Here's a search through 9 crystals of space group I-42m for a mean nearest-neighbour distance of 2.037 Å (tolerance 0.006 Å). Each mean nearest-neighbour distance is a SevenNet-l3i5 calculation in SevenNet, done one candidate at a time.

Here are the candidates with their known mean atomic mass:

| candidate | mean atomic mass (u) |
|---|---|
| SrSc2ZrO6 | 36.48 |
| NaScTi2O6 | 25.97 |
| ScZr2AuO6 | 52.04 |
| ScZr2AgO6 | 43.13 |
| InAg2AsO4 | 58.68 |
| ScZr2CuO6 | 38.69 |
| Al4CSN2 | 22.50 |
| FeCu2SnSe4 | 77.19 |
| NaLaSn2O6 | 49.53 |

For crystals of space group I-42m, earlier results suggest that those with a higher mean atomic mass mostly have a larger mean nearest-neighbour distance too. That helps narrow down which candidate to try.

First up: ScZr2AgO6, with a mean nearest-neighbour distance of 2.176 Å.

That's too high, so next is a crystal with a lower mean atomic mass: NaScTi2O6, at 25.97 u. It gives 2.035 Å.

This one meets the target of 2.037 Å, so the search ends here after two runs.